Task: find the strain along [0001] under uniaxial stress at which the minimum direct gap of MgPbSeS (R3m) reaches 2.037 eV, within 0.010 eV. Calculations with GLLB-SC in GPAW answer this. Geometries were taken from PBEsol relaxations done before these calculations. Runs are possible only at -2.4, -1.2, 0, +1.2 and +2.4 %.

A first calculation at +1.2 % returns 2.164 eV. Too high so far. With a single point the direction is unknown, so -1.2 % is tried next, giving 2.039 eV. This lies within the tolerance. Done in two runs.